Aim: among 13 films with (10-11) faces, find one with an ionisation energy of 7.8 eV, within 0.2 eV. Candidates are calculated one by one with HSE06 in the unnamed code.

From earlier calculations, the candidates have the following band gaps:

| candidate | crystal structure | film | band gap (eV) |
|---|---|---|---|
| CaSnO3(10-11) | R-3 | 18.2 Å | 3.79 |
| CoAs2O6(10-11) | P-31m | 12.1 Å | 3.84 |
| MgGeO3(10-11) | R-3 | 12.3 Å | 4.29 |
| Hf2CN4(10-11) | P-3m1 | 14.2 Å | 3.72 |
| MgZn2N2(10-11) | P-3m1 | 5.1 Å | 1.15 |
| ZnGeO3(10-11) | R-3 | 4.1 Å | 3.90 |
| ZrGe2O6(10-11) | P-31m | 12.4 Å | 5.02 |
| SrMg2As2(10-11) | P-3m1 | 13.5 Å | 2.06 |
| Sc6TeO12(10-11) | R-3 | 11.8 Å | 4.73 |
| SrTa2O6(10-11) | P-31m | 10.4 Å | 5.99 |
| Si(10-11) | P6_3/mmc | 4.4 Å, H-capped | 2.44 |
| TiZnO3(10-11) | R-3 | 8.4 Å | 4.58 |
| GeO2(10-11) | P3_121 | 3.4 Å | 2.14 |

Earlier results for films with (10-11) faces show that a larger band gap mostly goes with a higher ionisation energy, which guides the choice.

First candidate: ZrGe2O6(10-11), with an ionisation energy of 8.2 eV. The result is too high. Next comes TiZnO3(10-11), whose band gap is smaller (4.58 eV). It gives 7.7 eV. This crystal fits the target, so the search stops here.